This section locates, by PET-OMAD-S calculations in UPET, the biaxial strain in the (0001) plane for which the in-plane stress of B2PN (R3m) equals −7.351 GPa within 0.700 GPa. Calculations are available only at -1.5, -0.75, +0.75 and +1.5 %.

We begin at +1.5 %, which gives 6.541 GPa. The value so far is too high. Since more stretching needs more tensile stress, the next run used +0.75 %, which gave 3.324 GPa. A straight line through the last two runs reaches the target at about −1.74 %. The nearest available setting, −1.5 %, gives −7.304 GPa. This result lies within the tolerance, which ends the search after three runs.